# Biaxial strain in the (100) plane needed for a target strain normal to the plane in Mg2SiSnAs4 (I-4)

At which biaxial strain in the (100) plane does the strain normal to the plane of Mg2SiSnAs4 (I-4) reach −2.2 %, within 0.2 %? Calculations with PET-MAD-S 1.6 in UPET 0.3.1 answer this. Values are available at -2, -1, +1 and +2 %. Other settings have no entries.

At −2 %, the first run gives 2.0 %. So far the result is too high. We know that a crystal that is stretched in a plane usually gets thinner across it. This points to −1 %, which gives 1.1 %. Drawing a straight line through the last two results puts the target near +2.7 %. The closest setting we can use is +2 %. The result is −2.1 %. The result is within the tolerance, so no further run is needed.